Among 12 crystals of space group P6_3mc, I look for one with a density of states near the Fermi level of 0.47 states/eV per atom, within 0.02 states/eV per atom, calculating one candidate at a time with PBEsol in GPAW. From earlier calculations, the candidates have the following values of volume per atom.

| candidate | volume per atom (Å³) |
|---|---|
| TiC | 11.53 |
| RuWCN | 10.23 |
| LuCdGe | 20.38 |
| TiRuCN | 10.09 |
| YAuGe | 20.31 |
| ScAuGe | 18.25 |
| CaGe2 | 23.11 |
| LuCuSn | 19.84 |
| LiTlGe | 21.55 |
| NbC | 12.76 |
| Ge3C | 17.10 |
| Al2CuIr | 14.48 |

Earlier results for crystals of space group P6_3mc show that those with a larger volume per atom mostly have a lower density of states near the Fermi level, and I use that to guide the choice. For LuCuSn, the first candidate, the density of states near the Fermi level comes out at 0.15 states/eV per atom. Since the result lies below the target, I pick TiC, whose volume per atom is smaller at 11.53 Å³. It gives 0.12 states/eV per atom. TiC breaks the rule of thumb and lands further from the target. The volume per atom is only part of it. Since the result lies below the target, I pick TiRuCN, whose volume per atom is smaller at 10.09 Å³. It gives 0.46 states/eV per atom. This meets the target 0.47 states/eV per atom within the tolerance, and the search ends with this crystal.